# A crystal with a chosen band gap among crystals that contain chlorine

Using HSE06@PBE in GPAW, we calculate the band gap of 11 crystals that contain chlorine one after another until one reaches 3.7 eV within 0.1 eV. The calculations start from structures relaxed with r2SCAN. For every candidate, the mean atomic mass is already known and appears in the following table.

| candidate | structure | mean atomic mass (u) |
|---|---|---|
| Cs4GeSnI7Cl5 | P1 | 99.4 |
| Cs3P2Br7Cl2 | Cm | 77.9 |
| Rb4ZnHgCl8 | Pm | 63.7 |
| Cs2TeICl5 | I4mm | 77.5 |
| CsPbBr2Cl | P4/mmm | 107.1 |
| K2BrCl | P4/mmm | 48.4 |
| CsICl2 | R-3m | 82.7 |
| K2SnCl6 | P2_1/c | 45.5 |
| CsAg2Cl3 | Cmcm | 75.8 |
| Cs2Ca2Br3Cl3 | Pmm2 | 69.2 |
| CsAsCl4 | Cmmm | 58.3 |

The choice follows a trend from earlier results for crystals that contain chlorine: those with a higher mean atomic mass mostly show a smaller band gap. We start with K2SnCl6, whose band gap comes out at 4.2 eV. This is too high, so we turn to a crystal with a higher mean atomic mass: K2BrCl, with 48.4 u, gives 5.9 eV. For K2BrCl, the value departs from the target instead of approaching it, so mean atomic mass only partly guides the choice. We proceed with further candidates. To bring the value down, we select Cs3P2Br7Cl2, whose mean atomic mass of 77.9 u is higher, and obtain 2.5 eV. A linear estimate from the last two points suggests a mean atomic mass near 67.5 u. The closest remaining candidate is Cs2Ca2Br3Cl3, at 69.2 u, giving 5.8 eV. The straight line through the last two results meets the target at a mean atomic mass of about 74.7 u, so CsAg2Cl3, with 75.8 u, comes next. It gives 3.7 eV. The result identifies this crystal as the one sought.